# Adjustment of pressure to reach a chosen bulk modulus for TaC (rock salt)

The question addressed here is at which pressure the bulk modulus of TaC (rock salt) equals 373.2 GPa to within 2.0 GPa. Calculations with PBEsol in VASP 6.6.1 are used to answer it. The available runs are restricted to the settings 0, 2.5, 5 and 7.5 GPa.

At 2.5 GPa, the first run yields 356.7 GPa. The value is too low, but one run alone does not indicate the direction of change, so a second run follows at 0 GPa, giving 346.2 GPa.

The last two results, joined by a straight line, reach the target at roughly 6.4 GPa. At 7.5 GPa, the nearest available setting, the result is 377.5 GPa. The target lies between the results at 2.5 GPa and 7.5 GPa, so the next run is at 5 GPa, between the two. It gives 367.1 GPa. The results for 5 GPa and 7.5 GPa enclose the target of 373.2 GPa, but both miss it by more than the tolerance, and no other setting lies between them. The best available result is 377.5 GPa, for 7.5 GPa. A linear estimate puts the target at about 6.5 GPa.